We look for the biaxial strain in its plane at which the minimum optical phonon frequency of MoS2 (single layer) reaches 272.3 cm⁻¹, within 0.7 cm⁻¹, and answer this with PBE calculations in VASP. We restrict the search to 0, +1.2, +2.4 and +3.6 %, since the setup allows runs at these settings only.

Our first run uses +2.4 % and returns 268.3 cm⁻¹. Since the value is too low and one point gives no direction, we make a second run at 0 %. It yields 276.7 cm⁻¹. A straight line through the last two runs reaches the target at about +1.3 %. The nearest available setting is +1.2 %, and it gives 272.6 cm⁻¹. This falls within the tolerance, which completes the search in three runs.